# Selecting from films that contain gallium by ionisation energy

This section searches 12 films that contain gallium for an ionisation energy of 5.226 eV, within 0.030 eV. Each candidate is calculated in turn with PBEsol in VASP.

For each candidate, the mean nearest-neighbour distance is already known from previous calculations. The table collects these values.

\begin{tabular}{lrrr}
\hline
candidate & crystal structure & film & mean nearest-neighbour distance (Å) \\
\hline
GaTlTe2(101) & I4/mcm & 7.9 Å & 2.740 \\
Ga2In3As2P3(010) & Imm2 & 4.1 Å & 2.419 \\
Ga2InSb3(100) & I-4m2 & 8.9 Å & 2.678 \\
GaAlSb2(11-20) & R3m & 8.7 Å & 2.648 \\
LaGaO3(001) & Pnma & 5.5 Å & 2.015 \\
Ga4Sb2AsP(010) & Cm & 4.1 Å & 2.406 \\
Ga4AsPN2(11-20) & – & 7 Å, P at the surface & 2.019 \\
GaInAsP(010) & Pm & 10.2 Å & 2.417 \\
AlGaInP3(010) & Cm & 7.9 Å & 2.367 \\
Ga2In2As3P(010) & Cm & 10.3 Å & 2.454 \\
AlGa2As2P(11-20) & P3m1 & 7.9 Å & 2.388 \\
AlGaO3(0001) & R-3 & 13.3 Å & 1.863 \\
\hline
\end{tabular}

For films that contain gallium, earlier results link mean nearest-neighbour distance and ionisation energy. A higher value of one mostly comes with a lower value of the other. The choice of candidates follows this.

Candidate 1 is GaInAsP(010), with an ionisation energy of 5.068 eV.

The target is higher than this. A smaller mean nearest-neighbour distance is needed. AlGaInP3(010), with 2.367 Å, yields 5.468 eV.

Too high a value calls for a larger mean nearest-neighbour distance. The next candidate is Ga4Sb2AsP(010), at 2.406 Å. The result is 5.066 eV.

This result is too low. A crystal with a smaller mean nearest-neighbour distance is therefore next. This is AlGa2As2P(11-20), with a mean nearest-neighbour distance of 2.388 Å. It gives 5.224 eV.

The result matches the target of 5.226 eV within the tolerance. The search ends with this crystal.